Among 11 crystals of two elements, one with a band gap of 3.45 eV, within 0.10 eV, is to be found. Candidates are calculated one at a time with PBEsol+D3 in GPAW 26.7.0. Structures were relaxed beforehand with PBEsol, not with the method used here. The candidates, with their known mean atomic mass:

| candidate | mean atomic mass (u) |
|---|---|
| Ga2O3 (C2/m) | 37 |
| Zn2C (antifluorite) | 48 |
| In2Te3 (I4_1md) | 122 |
| SiO2 (P3_221) | 20 |
| Cu3Ge (P-6m2) | 66 |
| SnO2 (P3_221) | 50 |
| CaC2 (C2/m) | 21 |
| GeO2 (P3_221) | 35 |
| Ga2Au (antifluorite) | 112 |
| SnO2 (P4_2/mnm) | 50 |
| BeTe (zinc blende) | 68 |

Earlier results for crystals of two elements show that those with a higher mean atomic mass mostly have a smaller band gap. This was used to guide the choice.

For BeTe, taken first, the band gap is 2.96 eV. The result is too low, so a crystal with a lower mean atomic mass is taken next: Cu3Ge, with 66 u. It gives 0.00 eV. Against the rule of thumb, Cu3Ge moved the result away from the target. Clearly the mean atomic mass is not the only factor, and the search goes on. To bring the result up, SiO2 is calculated next, with a lower mean atomic mass of 20 u. It gives 5.82 eV. A straight line through the last two results puts the target at a mean atomic mass of about 39 u. Of those left, Ga2O3 comes nearest (37 u) and gives 2.21 eV. A linear estimate from the last two results places the target near a mean atomic mass of 31 u. The closest remaining candidate, GeO2 at 35 u, gives 3.40 eV. This crystal is the one sought, and the search ends.